### Finding the share of Se replaced by Te at which TiSe3 (P2_1/m) reaches a target formation energy

The share of Se replaced by Te is sought at which the formation energy of TiSe3 (P2_1/m) reaches -0.763 eV/atom, within 0.020 eV/atom. This is answered by calculations with r2SCAN+D3(BJ) in VASP. The runs are limited to 0, 33.3, 50, 83.3 and 100 %.

A first run at 83.3 % gives -0.642 eV/atom. The value is too high. Which way to go cannot be told from one run. A second run at 100 % gives -0.580 eV/atom.

By a linear estimate, about 51 % is needed. This is rounded to 50 %. There, -0.766 eV/atom is obtained. This lies within the tolerance of the target. The search is finished after three runs.